## Finding a target minimum direct gap among crystals of three elements

Which of 12 crystals of three elements has a minimum direct gap of 0.6 eV, within 0.1 eV? The minimum direct gap is calculated with PBEsol in GPAW, one candidate at a time. These calculations start from structures relaxed beforehand with PBE. The table below gives the known mean atomic mass of each candidate.

```
candidate                 mean atomic mass (u)
ZrTiO4 (I4_1/amd)                         33.8
Sc2ZnO4 (spinel)                          31.3
CsReS4 (I4_1/amd)                         74.6
GaSbN2 (P3m1)                             54.9
GaAl3N4 (Pm)                              25.8
Hf5SiN8 (I-4)                             73.8
LuYO3 (cubic perovskite)                  62.4
TlSbO3 (R-3)                              74.8
CdCO3 (R-3c)                              34.5
Zn2TeSe (P3m1)                            84.3
TiGeO3 (Amm2)                             33.7
Ge2PbTe3 (P-3m1)                         122.5
```

The choice follows a trend seen in earlier results for crystals of three elements. Those with a higher mean atomic mass mostly have a smaller minimum direct gap.

For ZrTiO4, the first candidate, the minimum direct gap is 3.2 eV.

This is too high. So a crystal with a higher mean atomic mass is next: TlSbO3, with a mean atomic mass of 74.8 u. It gives 2.5 eV.

This lies above the target. We therefore try Ge2PbTe3, whose mean atomic mass is higher, at 122.5 u. Its result is 0.6 eV.

This crystal meets the target of 0.6 eV. No more candidates need testing.